**Share of S replaced by Se required for a chosen lattice parameter b in ZrS2 (CdI2 type)**

We looked for the share of S replaced by Se that brings the lattice parameter b of ZrS2 (CdI2 type) to 3.698 Å (tolerance 0.006 Å), calculating with r2SCAN+D3(BJ) in the unnamed plane-wave code. Calculations can only be run at the following settings: 0, 25, 50, 75 and 100 %.

At 75 % the result is 3.758 Å. The value lies above the target, so a second point at 25 % was calculated to fix the direction. It gives 3.700 Å. That meets the tolerance, and the search finishes after two runs.